Setting the band gap of Al2B3N5 (Cm) through the biaxial strain in the (001) plane

At which biaxial strain in the (001) plane does the band gap of Al2B3N5 (Cm) reach 2.147 eV, within 0.020 eV? Answered by PBE calculations in GPAW. Settings other than -4.5, -3, -1.5 and 0 % cannot be run.

The first setting, 0 %, gives 2.560 eV. With the first run at an end of the range and its value too high, only one direction is left. Running -1.5 % gives 2.454 eV. A straight line through the last two results points to about -5.8 %. -4.5 % is the nearest setting and gives 2.150 eV. That meets the target of 2.147 eV within tolerance after three runs. Search complete.